The aim here is to find at which share of Ge replaced by Hf the lattice parameter a of SiGe5N8 (R-3m) comes to 6.2959 Å, within 0.0300 Å. I answer this with PBEsol calculations in VASP. Calculations can be carried out only at the following settings: 0, 40, 60, 80 and 100 %.

My first run used 80 % and gave a value of 6.2373 Å.

With the result below the target and no direction yet known, I tried 60 % next, which gave 6.0841 Å.

The change was in the wrong direction. Switching to 100 %, on the other side, gave 6.3109 Å.

The result agrees with the target within the tolerance, and the search was complete after three runs.